**Finding a crystal with a set formation energy among crystals that contain sodium**

We search 11 crystals that contain sodium for a formation energy of -2.881 eV/atom, within 0.090 eV/atom, running PBEsol in Quantum ESPRESSO 7.5 for one candidate at a time. From earlier calculations, the volume per atom of each candidate is already known:

| candidate | structure | volume per atom (Å³) |
|---|---|---|
| Na2TeH2O | Pm | 17.58 |
| NaLi2F3 | P2_1/m | 9.65 |
| NaMgSb | P4/nmm | 26.93 |
| NaFeAs | P4/nmm | 17.15 |
| NaNbO3 | Cmcm | 11.81 |
| NaSbO3 | Cmcm | 11.60 |
| NaLaTi2O6 | P4/mmm | 11.56 |
| Na2NbVO6 | Fm-3m | 11.22 |
| Na3YCl6 | Fm-3m | 28.60 |
| NaLiSi4N6 | Cm | 10.25 |
| NaTaO3 | P4/mbm | 11.92 |

Among crystals that contain sodium, a larger volume per atom has mostly gone with a higher formation energy in earlier results, and this guides which candidate we try. The first candidate is Na3YCl6, with a formation energy of -1.920 eV/atom. That result is too high, so a crystal with a smaller volume per atom comes next: Na2TeH2O, whose volume per atom is 17.58 Å³. It gives -0.847 eV/atom. The result for Na2TeH2O moved away from the target, against the rule of thumb, so the volume per atom is not all that counts. The search goes on. With the result above the target, NaLi2F3 is calculated next, as its volume per atom of 9.65 Å³ is smaller. This yields -2.836 eV/atom. The result is close enough to -2.881 eV/atom, so we have found the crystal we were after.